Finding the biaxial strain in the (11-20) plane that gives Se (P3_221) the wanted in-plane stress

At which biaxial strain in the (11-20) plane does the in-plane stress of Se (P3_221) come to 0.69 GPa, within 0.20 GPa? We answer this with calculations using PBE+D3(BJ) in GPAW 26.7.0. Only the settings -2, -1, +1 and +2 % were available for the calculations.

At -1 %, the first calculation gives -0.82 GPa. The value so far is too low. Since more stretching needs more tensile stress, the next setting should lie on the side that corrects this, so we try +1 %, which gives 0.76 GPa. That is close enough to the target of 0.69 GPa, and the search stops after two runs. Between the runs, an interpolation gives about +0.91 % for exactly 0.69 GPa.